The density of Hf2Ti2NbN5 (R3m) was calculated with VASP at the PBE level for several values of the biaxial strain in the (0001) plane, until a value of 9.567 g/cm³ was reached within 0.008 g/cm³. No runs are possible at settings other than -0.5, 0, +0.5 and +1 %.

A value of 9.460 g/cm³ resulted from the initial run at +1 %.

The value obtained so far was too low. Since stretching a crystal usually lowers its density, the search moved to 0 %, which gave 9.566 g/cm³. This result agrees with the target within the tolerance, so that no further runs were required.